The target is a density of states at the Fermi level of 1.42 states/eV per atom ± 0.05 states/eV per atom. Among 8 crystals of the CdI2 type, candidates are calculated one by one using PBEsol (VASP). Previously calculated volumes per atom for all candidates are as follows.

```
candidate  volume per atom (Å³)
Ag2Au                      16.7
VCr2                       12.0
AuPd2                      15.4
VMn2                       11.3
VFe2                       11.0
MnCo2                      10.0
NbCo2                      12.9
Cu2Au                      13.6
```

The selection is guided by earlier results for crystals of the CdI2 type: in these, the density of states at the Fermi level mostly falls as the volume per atom rises. Starting with VCr2, the density of states at the Fermi level is 1.08 states/eV per atom. The value falls short of the target. MnCo2, whose volume per atom is smaller at 10.0 Å³, is calculated next. It gives 1.56 states/eV per atom. From a linear fit to the last two results, the target corresponds to a volume per atom near 10.6 Å³. VFe2, at 11.0 Å³, is calculated next: 1.36 states/eV per atom. We find no crystal that meets the criterion. The expected volume per atom lies between 10.0 Å³ and 11.0 Å³, as inferred from the computed values and the rule used to select candidates. None of the candidates not yet computed has a volume per atom in that range. The closest computed value, 1.36 states/eV per atom, belongs to VFe2.